Task: among 16 crystals of space group I4mm, find one with a formation energy of -0.68 eV/atom, within 0.10 eV/atom. The formation energy is calculated one candidate at a time with PBEsol in the unnamed plane-wave code. Candidates and their mean nearest-neighbour distance, from earlier calculations:

| candidate | mean nearest-neighbour distance (Å) |
|---|---|
| AlCuRu | 2.53 |
| BaTi2PbO6 | 2.04 |
| YSc3GaN5 | 2.15 |
| TiTaNbC3 | 2.16 |
| ScVCd | 2.84 |
| HfTiPb2O6 | 2.05 |
| LaGa3Rh | 2.60 |
| Mg2ZrTiO6 | 1.92 |
| BaSrTi2O6 | 2.08 |
| Ti2SnN2O | 2.06 |
| Ta4SeS3N4 | 2.28 |
| Na2TlAgO2 | 2.15 |
| Na2SiI5Br | 2.73 |
| TaWMo | 2.73 |
| SrCuGe3 | 2.61 |
| Fe3CoPd3 | 2.53 |

The choice rests on earlier results for crystals of space group I4mm. There, the formation energy is mostly higher where the mean nearest-neighbour distance is larger. To begin, TaWMo was calculated. It gives -0.15 eV/atom. The last result is above the target, so the search moves to a smaller mean nearest-neighbour distance. LaGa3Rh, with 2.60 Å, gives -0.71 eV/atom. With this result, the crystal sought is identified.